**Finding the biaxial strain in the (001) plane that gives Ba2ZrTiO6 (P4mm) the wanted minimum direct gap**

We want to find the biaxial strain in the (001) plane at which Ba2ZrTiO6 (P4mm) has a minimum direct gap of 4.46 eV, within 0.02 eV. The runs are done with B3LYP in Quantum ESPRESSO. The structures used here were not relaxed with the same method: they had been relaxed with PBEsol beforehand. Keep in mind that calculations are available only at -3, -1.5, 0, +1.5 and +3 %, so the answer has to be one of these settings.

The first run, at 0 %, gives 4.36 eV. Since the result lies below the target and a single run shows no trend, we add a run at -1.5 %. It gives 4.45 eV. This is within the tolerance, so the search stops here.